# Finding the right pressure for a chosen band gap in Cs3Sb2Cl9 (P321)

At which pressure does the band gap of Cs3Sb2Cl9 (P321) reach 2.55 eV, within 0.03 eV? Calculations with HSE06@PBE in GPAW 26.7.0 can answer this. A separate method, PBEsol, was used earlier to relax the crystal structures. Runs were possible at a fixed set of settings only. These were 0, 2, 4, 6 and 8 GPa.

A first calculation at 0 GPa gives 2.88 eV. A value that is too high at an end of the range leaves just one direction to go. So the search moves to 2 GPa. This run gives 2.72 eV. A linear estimate from the last two results points to about 4.1 GPa. We run the closest setting, 4 GPa, and get 2.55 eV. This is close enough to the target of 2.55 eV. The search stops after three runs.